This search runs through 9 films with (001) faces, one MS2 calculation in VASP at a time, until an electron affinity of 6.39 eV, within 0.10 eV, turns up. Before these calculations, r2SCAN relaxes the crystal structures. The table below shows the band gap of every candidate, taken from earlier calculations.

| candidate | crystal structure | film | band gap (eV) |
|---|---|---|---|
| Ta2O5(001) | C2/c | 8.0 Å | 3.19 |
| CaI2(001) | Pnnm | 13.7 Å | 4.21 |
| ZrGeO4(001) | I4_1/a | 5.3 Å | 4.04 |
| GeSnO4(001) | I4_1/a | 8.0 Å | 1.63 |
| HfO2(001) | Pbca | 15.1 Å | 3.55 |
| ZnWO4(001) | P2/c | 12.3 Å | 2.87 |
| TaVO5(001) | P2_1/m | 12.4 Å | 0.75 |
| BiPO4(001) | Cmcm | 10.8 Å | 4.10 |
| RbCl(001) | rock salt | 16.7 Å | 5.37 |

For films with (001) faces, earlier results link the two properties in opposite directions: where the band gap is larger, the electron affinity is mostly smaller. That pattern steers the search.

We begin with Ta2O5(001), which gives 5.28 eV. Since the value lies below the target, we choose ZnWO4(001) for its smaller band gap, 2.87 eV. Its result is 4.98 eV. The value for ZnWO4(001) moves the wrong way. Other factors besides the band gap are at work, so we keep searching. To raise the value, we try GeSnO4(001), with a band gap of 1.63 eV, which is smaller. It returns 6.43 eV. The result meets the target of 6.39 eV, so this crystal is the answer.